For GeSiC2 (P-4m2), the biaxial strain in the (100) plane is sought at which the volume per atom comes to 11.07 Å³, with a tolerance of 0.04 Å³. Each run uses PBE as implemented in VASP. The available runs are restricted to the settings -2, -1, 0, +1 and +2 %.

A first calculation at 0 % gives 11.42 Å³.
As the current value is too high and stretching a crystal usually gives it more volume, the search moves to -2 %. The result there is 11.05 Å³.
The value is within the tolerance of the target, so the search stops here, after two runs in total.
Interpolation between the runs places exactly 11.07 Å³ at about -1.89 %.